Which of 9 crystals of space group Cc that contain oxygen has a maximum zone-centre phonon frequency without LO shift of 756 cm⁻¹, within 10 cm⁻¹? We calculate the maximum zone-centre phonon frequency without LO shift for one candidate at a time with MACE-MPA-0 in MACE. The table below lists the known mean atomic mass of each candidate.

| candidate | mean atomic mass (u) |
|---|---|
| YMg2NbO6 | 32.6 |
| SiSnN2O | 38.2 |
| Ge2PNO | 41.2 |
| SrGa2O4 | 41.6 |
| Ge2CSO | 41.1 |
| YMg2PO6 | 26.4 |
| Mg2SiGeO6 | 24.5 |
| Ca2YNbO6 | 35.8 |
| AsPO5 | 26.6 |

Within crystals of space group Cc that contain oxygen, earlier results show the mean atomic masses and maximum zone-centre phonon frequencies without LO shift mostly moving in opposite directions, with a higher mean atomic mass usually meaning a lower maximum zone-centre phonon frequency without LO shift. This is what guides our choice.

Our first choice is Ca2YNbO6. Its maximum zone-centre phonon frequency without LO shift is 730 cm⁻¹. That is too low, so next comes a crystal with a lower mean atomic mass: YMg2NbO6, whose mean atomic mass is 32.6 u. It gives 747 cm⁻¹. With this result inside the tolerance, the search has found its crystal after two runs.